The question is which of 13 crystals that contain lithium has an elastic constant C44 of 76 GPa, within 3 GPa. The elastic constant C44 is calculated with PET-OMat-S in UPET, one candidate at a time.

Earlier calculations give the volume per atom of every candidate, listed below.

| candidate | structure | volume per atom (Å³) |
|---|---|---|
| Li2IrWO6 | R-3 | 10.43 |
| SrLi2 | cubic Laves | 32.28 |
| Li2CdSiGe2 | R3m | 19.38 |
| Li4CuAuSb2 | R3m | 16.97 |
| Li2VSbO6 | P4/m | 10.68 |
| Li2AgAu | Heusler | 15.58 |
| Li4CuAgAs2 | R3m | 14.57 |
| LiAlS2 | R-3m | 16.02 |
| LiInTe2 | P-4m2 | 33.89 |
| LiAlCuAu | F-43m | 14.14 |
| LiZnPO4 | I-4 | 12.30 |
| Li2Zn2AsP | R3m | 16.81 |
| NaLiAg2Te2 | P-3m1 | 24.61 |

Among crystals that contain lithium, a larger volume per atom mostly goes with a lower elastic constant C44, at least in earlier results. That is a useful guide here. The first candidate is LiAlS2, and its elastic constant C44 comes out as 29 GPa. Since the result is below the target, I picked Li2IrWO6, with a smaller volume per atom of 10.43 Å³, and got 116 GPa. Based on a straight line through the previous two results, a volume per atom of about 13.00 Å³ should do it. That makes LiZnPO4 (12.30 Å³) the best choice left, and it gives 40 GPa. Drawing a straight line through the last two points, the target sits near a volume per atom of 11.41 Å³. The closest remaining candidate is Li2VSbO6 at 10.68 Å³, which gives 77 GPa. With that, the search is over, since this crystal meets the target within tolerance.